Finding the pressure that gives CoAg (R-3m) a chosen orbital moment of the most magnetic element

At what pressure does the orbital moment of the most magnetic element of CoAg (R-3m) reach 0.0849 μB, within 0.0005 μB? Calculations with PBEsol in VASP answer this. Only 0, 2, 4, 6 and 8 GPa are open to calculation.

We start at 0 GPa and get 0.0941 μB.

The value from the first run is too high. That run used an extreme setting, so every remaining setting lies on one side. We try 4 GPa next and get 0.0892 μB.

A straight line through the last two results points to 7.5 GPa. The nearest setting we can use is 8 GPa. It gives 0.0851 μB.

This meets the target, 0.0849 μB, within the tolerance. The search took three runs.